For Mo4Se5S3 (P3m1), the biaxial strain in the (0001) plane giving a minimum direct gap of 0.936 eV within 0.020 eV is located with PBE+D3(BJ) calculations in GPAW. Runs exist for -1.6, -0.8, 0, +0.8 and +1.6 % and for no other setting.

Starting at 0 %, the result is 1.093 eV. The result is above the target. To find the direction, a second run is made at -1.6 %, which gives 1.284 eV. A straight line through the last two runs reaches the target at about +1.32 %. The nearest available setting, +1.6 %, gives 0.927 eV. The result matches the target of 0.936 eV within tolerance, and no further runs are needed.